This search asks which pressure gives Ni2AsBr (P-6m2) a Fermi velocity of 3.8 ×10⁵ m/s, with a tolerance of 0.1 ×10⁵ m/s. The answer comes from a series of calculations with PBEsol in VASP 6.6.1. Only 0, 5, 10 and 15 GPa are available as settings for the runs, and any answer must be chosen from among them.

A first run at 0 GPa gives us 3.3 ×10⁵ m/s. Since the first run sat at the edge of the available settings and its value was too low, all remaining candidates lie on one side. Of these, 5 GPa comes next, and it gives 3.8 ×10⁵ m/s. The result lies within the tolerance, which means the search is finished. Reaching 3.8 ×10⁵ m/s took two runs.